Which of 9 crystals of four elements has an effective electron mass of 0.36 mₑ, within 0.01 mₑ? To find out, we calculate the effective electron mass with LAK in VASP, one candidate at a time. The structures themselves come from an earlier relaxation with PBEsol, not from the method used for the properties. We begin with what earlier calculations tell us: the minimum direct gap of every candidate, shown in the table below.

| candidate | structure | minimum direct gap (eV) |
|---|---|---|
| SiGePb2O8 | P-4m2 | 1.2 |
| SrTiIn2O6 | R32 | 2.3 |
| BaSr2Sn3O9 | P-3m1 | 2.8 |
| Mg2SiSnO6 | R3 | 4.7 |
| Lu2ScAlO6 | P4/mmm | 3.2 |
| LiLu4InS8 | F-43m | 1.7 |
| Cd5HgTeSe5 | P3m1 | 0.3 |
| La2ScAlO6 | P4/mmm | 3.5 |
| Sr2TiPbO6 | P4mm | 2.0 |

A useful guide here comes from earlier results for crystals of four elements. In these, a larger minimum direct gap is mostly found together with a larger effective electron mass, and we chose candidates accordingly. The calculation for Cd5HgTeSe5, the first candidate, gives 0.08 mₑ. That is too low. The next candidate should have a larger minimum direct gap, so we choose SiGePb2O8, with 1.2 eV, and obtain 0.27 mₑ. A straight line through the last two results puts the target at a minimum direct gap of about 1.6 eV. Of the candidates left, LiLu4InS8 comes nearest, with 1.7 eV, and it gives 0.32 mₑ. From a linear estimate based on the last two results, a minimum direct gap of about 2.1 eV should reach the target. The best match left is Sr2TiPbO6, at 2.0 eV, which gives 0.36 mₑ. So this is the crystal that was sought, and the search ends at this point.